### Selecting from crystals of space group Pmm2 by minimum direct gap

The task is to find which of 11 crystals of space group Pmm2 has a minimum direct gap of 2.385 eV, within 0.090 eV. The minimum direct gap is calculated for one candidate at a time, with PBE0@PBE in GPAW 26.7.0. These calculations start from structures relaxed with rev-vdW-DF2.

The table below lists the known mean atomic mass of each candidate.

<table>
<tr><th>candidate</th><th>mean atomic mass (u)</th></tr>
<tr><td>AlB3As2N2</td><td>30</td></tr>
<tr><td>WMo3Te8</td><td>124</td></tr>
<tr><td>W3MoSe8</td><td>107</td></tr>
<tr><td>GaB3As2N2</td><td>35</td></tr>
<tr><td>LaTaPb2O6</td><td>83</td></tr>
<tr><td>In3B5N8</td><td>32</td></tr>
<tr><td>AlB3N4</td><td>14</td></tr>
<tr><td>Pb4Se3S</td><td>137</td></tr>
<tr><td>Pb4TeSeS2</td><td>137</td></tr>
<tr><td>TaPb2BiO6</td><td>90</td></tr>
<tr><td>Ge4Se3S</td><td>70</td></tr>
</table>

Within crystals of space group Pmm2, the minimum direct gap is mostly smaller where the mean atomic mass is higher. This rule from earlier results directs the search.

Candidate 1 is In3B5N8, with a minimum direct gap of 2.225 eV. The value is below the target. The next candidate should have a lower mean atomic mass. AlB3As2N2 has 30 u, and it gives 2.362 eV. The tolerance is met. The search ends after two runs.